The task is to find which of 8 crystals that contain silicon has an effective electron mass of 0.13 mₑ, within 0.02 mₑ. The effective electron mass is calculated for one candidate at a time with PBE in GPAW 26.7.0. The calculations were performed on structures previously relaxed with PBEsol.

Values of band gap for each candidate, from earlier calculations, are listed below.

\begin{tabular}{lr}
\hline
candidate & band gap (eV) \\
\hline
SiGeSn2O8 (Pmmm) & 1.1 \\
Si2AsP3O14 (P1) & 3.9 \\
Si6Ge5Sn (P31m) & 0.3 \\
Li4SiO4 (Cmcm) & 5.5 \\
ZnAl2SiN4 (Pm) & 2.5 \\
SiGeSn2O8 (P2/m) & 1.5 \\
Li4SiPCN3 (Amm2) & 1.5 \\
Ba6SiGeO10 (I-42m) & 3.3 \\
\hline
\end{tabular}

Earlier results show that effective electron masses of crystals that contain silicon mostly rise with their band gaps. The choice of candidates follows this.

The first candidate is SiGeSn2O8 (P2/m). Its effective electron mass comes out as 0.23 mₑ. Since the value is above the target, SiGeSn2O8 (Pmmm) is chosen next for its smaller band gap of 1.1 eV. It yields 0.22 mₑ. The result exceeds the target. The next candidate has a smaller band gap: Si6Ge5Sn (0.3 eV), which gives 0.12 mₑ. With this result the target of 0.13 mₑ is met. This is the crystal sought.